## Required thickness of a film with (0001) faces for a given mean nearest-neighbour distance of AlGaO3 (R-3)

This memo records a search for the thickness of a film with (0001) faces at which AlGaO3 (R-3) reaches a mean nearest-neighbour distance of 1.874 Å, give or take 0.002 Å. All runs use PET-OMat-S in UPET. For this check, calculations are possible at 4.4, 8.8, 13.3 and 17.7 Å only, and I cannot add intermediate settings.

The first run, at 4.4 Å, gives 1.826 Å. I began at one end of the available settings. The value was too low, so the only settings left to try were on one side, and I continued with 13.3 Å. It gave 1.880 Å. The results at 4.4 Å and 13.3 Å lie on either side of the target, so the next setting is 8.8 Å. It yields 1.874 Å. With 1.874 Å at 8.8 Å, the target of 1.874 Å is met.